# Controlling the minimum direct gap of BaTiO3 (R3m) with the pressure: a worked exercise

Our target is a minimum direct gap of 3.571 eV for BaTiO3 (R3m), with a tolerance of 0.030 eV. The quantity to vary is the pressure. Calculations are done with HSE06 in VASP. All crystal structures had been optimized with PBEsol before the calculations. The calculations are limited to the settings 0, 2.5, 5 and 7.5 GPa.

Step 1: run at 2.5 GPa. The value is 3.760 eV. The value exceeds the target. We do not yet know the direction of change, so a second run is made at 7.5 GPa. The result is 3.443 eV.

We draw a straight line through the last two results. It meets the target near 5.5 GPa. We run at 5 GPa, the closest setting, and get 3.571 eV. This is within the tolerance. The search ends here.